We require a crystal, from 9 crystals of two elements, whose effective hole mass is 1.7 mₑ (tolerance 0.1 mₑ). Each candidate is calculated in turn with FLEUR at the PBEsol level.

The band gap of each candidate is known from earlier calculations and is listed below.

| candidate | structure | band gap (eV) |
|---|---|---|
| InP | zinc blende | 0.571 |
| HfO2 | rutile | 3.935 |
| BeO | wurtzite | 7.477 |
| PtP2 | Pa-3 | 1.192 |
| CaCl2 | Pnnm | 5.377 |
| CdF2 | fluorite | 2.948 |
| CaO | rock salt | 3.544 |
| Si2Ge | P-3m1 | 0.453 |
| GeC5 | P3m1 | 0.809 |

For crystals of two elements, previous results indicate that the effective hole mass is mostly larger where the band gap is larger. The choice of the next candidate follows this trend.

Starting with CaO, the effective hole mass comes out at 0.9 mₑ. This is below the target, so a crystal with a larger band gap was chosen next: CaCl2, whose band gap is 5.377 eV. It gives 3.1 mₑ. The last two results, joined by a straight line, point to a band gap of about 4.211 eV. HfO2, with 3.935 eV, is the closest remaining candidate and gives 2.1 mₑ. Outcome: no match found. The guiding rule, taken together with the results so far, places the band gap of the required crystal between 3.544 eV and 3.935 eV. No untried candidate lies in that interval. Closest result recorded: HfO2, with 2.1 mₑ.